For SiC (wurtzite), the thickness of a hydrogen-capped film with (10-10) faces is sought at which a band gap of 2.605 eV is obtained, with a tolerance of 0.040 eV. All runs were carried out with PBE+rVV10L in VASP. The structures used here were obtained from a previous relaxation with PBE. Runs are possible at 5.4, 8, 10.7 and 13.4 Å only, and no other settings were considered.

A first run at 10.7 Å gives 2.715 eV. This value is too high. Since a single run does not show in which direction the setting must be changed, a second calculation is performed at 8 Å, which gives 2.944 eV. Since the previous step was in the wrong direction, a run on the other side is made at 13.4 Å, yielding 2.584 eV. This meets the target: at 13.4 Å, 2.584 eV is obtained.